This search concerns PtRu9 (P-6m2) and its density. The target is 13.548 g/cm³, with a tolerance of 0.020 g/cm³. The setting to vary is the biaxial strain in the (10-10) plane, and the runs use r2SCAN in the unnamed plane-wave code. The available settings are limited to -1.5, -1, -0.5 and 0 %.

The search starts at 0 %. The result is 13.405 g/cm³. The current value is too low. From physics, stretching a crystal usually lowers its density. The search therefore moves to -1 %. This run gives 13.581 g/cm³. One result is above the target and one below, at -1 % and 0 %. The next run uses -0.5 %, a setting between them. The result is 13.493 g/cm³. The settings -1 % and -0.5 % are neighbours. The target of 13.548 g/cm³ lies between their results. Neither result is within the tolerance. The closer one comes from -1 %, with 13.581 g/cm³. A straight line between the two results reaches the target at about -0.81 %.